### Which of the crystals of four elements meets a target density?

Which of 11 crystals of four elements has a density of 7.6 g/cm³, within 0.1 g/cm³? To answer this, the density is calculated candidate by candidate at the PET-OMAD-S level using UPET 0.3.1.

For each candidate, the mean atomic mass is available in advance and is shown below.

| candidate | structure | mean atomic mass (u) |
|---|---|---|
| La3Ge2N3O4 | I-4m2 | 55.7 |
| CdPb2SeS2 | P-3m1 | 111.7 |
| AlGa2Cu3O6 | C2/m | 37.8 |
| Si2GeSnC2 | P3m1 | 45.3 |
| Al5GaPN5 | P3m1 | 25.5 |
| Ga5BAs2N4 | P3m1 | 47.1 |
| Cd4TeSeS2 | I-42m | 90.0 |
| Sc3InBN5 | I4mm | 33.1 |
| Zr3Ta2Nb2N7 | R3m | 65.7 |
| Al3In2Sb2N3 | Cm | 59.6 |
| NaLiGa2Se4 | C222_1 | 60.7 |

The choice of candidates is guided by the observation, from earlier results for crystals of four elements, that a higher mean atomic mass tends to coincide with a higher density.

For the first candidate, Cd4TeSeS2, the calculated density is 5.4 g/cm³.

The result is below the target, so CdPb2SeS2, with a higher mean atomic mass of 111.7 u, is calculated next and gives 7.6 g/cm³.

This crystal therefore meets the criterion of 7.6 g/cm³, and the search concludes after two runs.